### Finding a crystal with a given shear modulus among crystals that contain indium

Among 14 crystals that contain indium, the task is to identify a crystal whose shear modulus equals 94.35 GPa within 4.00 GPa. Each candidate in turn is calculated with SevenNet-l3i5+D3(BJ) in SevenNet.

The formation energy of each candidate, known from earlier calculations, is listed in the table below.

| candidate | formation energy (eV/atom) |
|---|---|
| GaIn3Se3S (Cm) | -0.5243 |
| ScInCdO4 (R3m) | -2.1131 |
| GaInN2 (P3m1) | -0.2530 |
| Sc3AlInN5 (Cm) | -1.4524 |
| Al5Ga2InSb4As4 (P1) | -0.0440 |
| Ga3In2As4N (R3m) | -0.1530 |
| GaIn5Se5S (P3m1) | -0.5047 |
| In8Te3Se3S2 (Pm) | -0.4242 |
| AlInO3 (Cm) | -2.2091 |
| GaInSe2 (P-6m2) | -0.5047 |
| ScGaIn2O6 (P-6m2) | -2.1733 |
| Al3InO6 (R3) | -2.6867 |
| GaIn5Sb3As3 (Cm) | -0.1142 |
| In5AsP4 (R3m) | -0.1732 |

The choice was guided by a trend seen in earlier results for crystals that contain indium, namely that a higher formation energy mostly comes with a lower shear modulus.

1. For GaIn5Se5S, the first candidate, the shear modulus is 12.13 GPa.
2. With the result too low, Al3InO6 is chosen next for its lower formation energy of -2.6867 eV/atom. It gives 110.92 GPa.
3. By a linear estimate from the last two runs, the target lies at a formation energy of about -2.3207 eV/atom. The calculation for the nearest remaining candidate, AlInO3 with -2.2091 eV/atom, gives 60.70 GPa.

At this point the search comes to an end without a match. Taken together, the results so far and the rule that guided the search place the wanted crystal at a formation energy between -2.6867 eV/atom and -2.2091 eV/atom, yet none of the candidates not yet tried falls in that interval. The closest result was that of Al3InO6, at 110.92 GPa.